## Finding the strain along the line at right angles to a shortest lattice vector under uniaxial stress at which GeBi2Te2S2 (single layer) reaches the wanted minimum direct gap

Using WC in SIESTA, I looked for the strain along the line at right angles to a shortest lattice vector under uniaxial stress that brings the minimum direct gap of GeBi2Te2S2 (single layer) to 0.949 eV, to within 0.006 eV. The relaxation of the structures was done separately, with PBEsol, before these calculations. Keep in mind that we can run it at 0, +0.8, +1.6 and +3.2 %, and at no other setting.

The first run, at 0 %, gave 1.076 eV. The first run was at one end of the available settings, and its result came out too high. That leaves only the settings on one side, so the next run used +0.8 %, which gives 1.039 eV. Drawing a straight line through the last two results puts the target at roughly +2.75 %. The closest setting I could use was +3.2 %, and it gave 0.948 eV. This result is close enough to 0.949 eV, so no further runs are needed. The search took three runs in total.

I have collected all of these runs in the table below, kept in the order in which they were made.

```
strain (%)  minimum direct gap (eV)
0                             1.076
0.8                           1.039
3.2                           0.948
```